My question here is simple: what strain along [100] under uniaxial stress brings the mean nearest-neighbour distance of In2CuAuO4 (C2/m) to 1.979 Å, give or take 0.001 Å? To find out, I ran PBEsol calculations in VASP. I could only run the calculations at -2.4, -1.6, -0.8 and 0 %, so the answer has to come from those settings.

I started at 0 % and got 1.992 Å. So far the value was too high. It is well established that stretching a crystal usually moves its atoms apart, so the next setting to try was -0.8 %, and it gave 1.987 Å. The linear estimate from the last two runs is about -2.08 %. The nearest setting I can use is -2.4 %, which gives 1.980 Å. This is within the tolerance, so the search is over.